The task is to find which of 15 crystals that contain tellurium has an effective electron mass of 0.343 mₑ, to within 0.010 mₑ. The effective electron mass is calculated for one candidate at a time with r2SCAN+D3(BJ) in VASP. Previous calculations provide the minimum direct gap for each candidate, as follows.

```
candidate,structure,minimum direct gap (eV)
Hg4TeSO8,P2,1.89
Bi2Te3,R-3m,0.68
In2TeSe,P-6m2,0.40
Ga8Te3Se3S2,Pm,1.08
In4TeSeS2,P3m1,0.61
In6TeSe2S3,Cm,0.97
Ga6In2Te3Se5,P3m1,0.85
Bi3SbTe3Se3,Cm,0.40
TeH2O3,P1,4.22
P2Te2S,R-3m,0.83
TeI,C2/m,1.17
Ga8Te2Se3S3,Cm,1.30
Bi3SbTe4Se2,Pm,0.44
Sn4TeSe4S3,P3m1,1.03
Ga3In3TeSe5,Cm,0.98
```

For crystals that contain tellurium, previous results indicate that the effective electron mass is mostly larger where the minimum direct gap is larger. The choice of the next candidate follows this trend.

Ga8Te2Se3S3 was calculated first and gives 0.273 mₑ. This is below the target, so a crystal with a larger minimum direct gap was chosen next: Hg4TeSO8, whose minimum direct gap is 1.89 eV. It gives 0.338 mₑ. This is the crystal sought, and the search ends after two runs.